At which biaxial strain in the (100) plane does the minimum direct gap of ZnWO4 (P2/c) reach 2.92 eV, within 0.01 eV? PBE calculations in VASP answer this. Calculations are available only at the following settings: -2, -1, 0, +1 and +2 %.

The search begins at 0 %, with a result of 2.87 eV.

This is too low, and one run does not show which way to go. A second run at -2 % gives 2.92 eV.

The target of 2.92 eV is thus met within the tolerance, and the search stops here.